I want to know at which pressure the lattice parameter a of Al2Cu2Ag2Au3 (P3m1) reaches 4.4340 Å, within 0.0030 Å. I answer this with PET-OMat-S calculations in UPET. The available runs cover 0, 1.5, 3, 4.5 and 6 GPa and nothing in between.

Starting at 0 GPa, I obtain 4.4511 Å. With the value too high, I used what is known from physics: pressure usually shortens the lattice parameters. That pointed me to 3 GPa, and the run gave 4.4190 Å. A straight line through the last two runs reaches the target at about 1.6 GPa. The nearest setting available is 1.5 GPa, which gives 4.4345 Å. This result meets the target within the tolerance, and three runs were enough.